**Tuning the in-plane stress of AlB3N4 (P3m1) by biaxial strain in the (11-20) plane**

Task: find the biaxial strain in the (11-20) plane at which the in-plane stress of AlB3N4 (P3m1) reaches -7.418 GPa, within 1.000 GPa. Calculations with GFN1-xTB in tblite 0.8.0 answer this. Runs are possible only at -2, -1, +1 and +2 %.

A first calculation at +2 % returns 11.849 GPa.

The value so far is too high. Since more stretching needs more tensile stress, the next setting is +1 %. It gives 6.195 GPa.

A straight line through the last two runs reaches the target near -1.4 %. The nearest available setting is -1 %, which gives -6.755 GPa.

This lies within the tolerance. Done in three runs.